**Dependence of the mean nearest-neighbour distance of TaAlO4 (I-4m2) on biaxial strain in the (001) plane**

We sought the biaxial strain in the (001) plane at which the mean nearest-neighbour distance of TaAlO4 (I-4m2) reaches 1.9057 Å, within 0.0010 Å, using PET-MAD-S 1.6 calculations in UPET. Calculations are available only at -3, -2, -1 and 0 %.

The starting point was 0 %, which gave 1.9319 Å. So far the result is too high. It is known that stretching a crystal usually moves its atoms apart. The search therefore moves to -2 %. There the value is 1.9190 Å.

The last step went the right way but not far enough, so the next run was at -3 %, further on. It gave 1.9058 Å. This meets the tolerance. In total, the search required three runs.